### Which of the crystals that contain aluminium has the wanted elastic constant C11

Using PET-OMat-S in UPET, we calculate the elastic constant C11 of 15 crystals that contain aluminium one at a time until one reaches 67 GPa, within 10 GPa. Earlier calculations provide the volume per atom for each of the candidates, which we collect in the table below.

```
candidate            volume per atom (Å³)
ScHfAl (P4/nmm)                      22.0
TaAl10Re (P312)                      15.6
Al4Ni3Cu2Pt (P3m1)                   14.0
AlGaSbP3 (P3m1)                      24.0
YAl2Ga4AsN8 (I-4m2)                  12.7
Cs3NbAl2Si3 (P-62m)                  34.3
Al4Pt3Ir (R3)                        14.7
Ba2NbAlO6 (P4/mmm)                   13.3
Al3Mo2 (I4/mmm)                      15.5
Sc2AlInN4 (R-3m)                     11.1
Al3Ga4N7 (R3m)                       11.3
Al3Co2Ag (P4/mmm)                    13.3
Al3Cu2Pt (P4/mmm)                    13.9
ScAl2InN4 (P3m1)                     12.9
YSc2Al2N5 (R3m)                      10.9
```

Among crystals that contain aluminium, a larger volume per atom has mostly gone together with a lower elastic constant C11 in earlier results. This trend, which we apply only within crystals that contain aluminium, guides our choice. We start with Ba2NbAlO6 and obtain an elastic constant C11 of 280 GPa. That is too high, so the next candidate should have a larger volume per atom: AlGaSbP3, with 24.0 Å³, which gives 97 GPa. The result is too high, so we pick Cs3NbAl2Si3, which has a larger volume per atom of 34.3 Å³. Its calculation gives 74 GPa. We have therefore found the crystal in question and can stop here.